This search looked among 14 crystals of space group F-43m for one with a formation energy of -0.8859 eV/atom, within 0.1000 eV/atom, calculating one candidate after another with PBEsol in GPAW 26.7.0. For each candidate the mean nearest-neighbour distance was known from earlier calculations, as listed in the following table.

| candidate | mean nearest-neighbour distance (Å) |
|---|---|
| LaCeCu4 | 2.772 |
| BaSeO4 | 1.904 |
| Zn2InHg | 2.954 |
| LiLu4ScS8 | 2.501 |
| RbNaTa4O12 | 2.114 |
| LiAlCuAu | 2.618 |
| Li2AuGe | 2.673 |
| InMo4S8 | 2.370 |
| NiAg2Sn | 2.757 |
| BaSrZrGeO6 | 2.118 |
| Mn2PdPt | 2.650 |
| ZrSiO4 | 1.687 |
| CuAgAuSn | 2.811 |
| Li4NiF7 | 1.843 |

For crystals of space group F-43m, a larger mean nearest-neighbour distance had mostly gone with a higher formation energy in earlier results, and this was used to decide which candidate to try.

First, Mn2PdPt was calculated: 0.0940 eV/atom. Being too high, the result pointed to a smaller mean nearest-neighbour distance. InMo4S8 (2.370 Å) was calculated next and gave -0.8358 eV/atom. This one fell within the tolerance and was taken as the result of the search for -0.8859 eV/atom.